We sought the share of Al replaced by B at which the maximum zone-centre vibration frequency of Al5InN6 (Cm) reaches 961 cm⁻¹, within 10 cm⁻¹, using MACE-MPA-0 calculations in MACE. Within this study, runs can be made at 20, 60, 80 and 100 % and at no other setting.

Our initial setting of 20 % gives 883 cm⁻¹. 60 % was tried next, because the first run, made at the end of the range of settings, gave a value that was too low and left candidates on one side only. It gave 954 cm⁻¹. Since this result is within the tolerance, no further runs were needed. In total, the search took two runs.